We want the volume per atom of Nb2O5 (C2/m) to be 13.94 Å³, within 0.06 Å³, and vary the biaxial strain in the (001) plane to get there. The calculations use PET-MAD-S 1.6 in UPET. The available settings are -3.6, -2.4, -1.2 and 0 %. Runs at other values are not possible.

A first calculation at 0 % gives 14.11 Å³.

Current value: too high. Because stretching a crystal usually gives it more volume, the search moves toward -1.2 %. Result: 13.82 Å³. The search ends without a match. The target 13.94 Å³ lies between the results for -1.2 % and 0 %, which are neighbouring settings, but neither result is within the tolerance. The closer one is -1.2 %, with 13.82 Å³. A straight line between the two results reaches the target at about -0.7 %.